### Selecting from crystals that contain hafnium a crystal with a wanted bulk modulus

Find, among 9 crystals that contain hafnium, one with a bulk modulus of 180.58 GPa within 6.00 GPa. Each candidate is calculated in turn with PBEsol in VASP 6.6.1. From earlier calculations, the candidates have the following values of mean nearest-neighbour distance.

```
candidate	mean nearest-neighbour distance (Å)
ZrHfPb2O6 (R3m)	2.11
Sc3HfB8 (P6/mmm)	2.04
HfCu2HgS4 (I-42m)	2.33
HfGeO3 (cubic perovskite)	2.19
SrHf2SnO6 (P4/mmm)	2.21
HfSnS4 (I-4)	2.39
HfWTe8 (P422)	2.84
HfNiSi4 (R-3m)	2.37
HfC (zinc blende)	2.16
```

Earlier results for crystals that contain hafnium show mean nearest-neighbour distance and bulk modulus mostly moving in opposite directions: a larger mean nearest-neighbour distance, a lower bulk modulus. The next candidate is chosen accordingly. The search begins with HfWTe8, giving 40.17 GPa. The result is below the target, so we move to a smaller mean nearest-neighbour distance and take HfNiSi4, at 2.37 Å. Result: 143.73 GPa. A straight line through the last two results puts the target at a mean nearest-neighbour distance of about 2.20 Å. Of the crystals left, SrHf2SnO6 comes nearest (2.21 Å), and it gives 178.77 GPa. This is the crystal sought, found after three runs.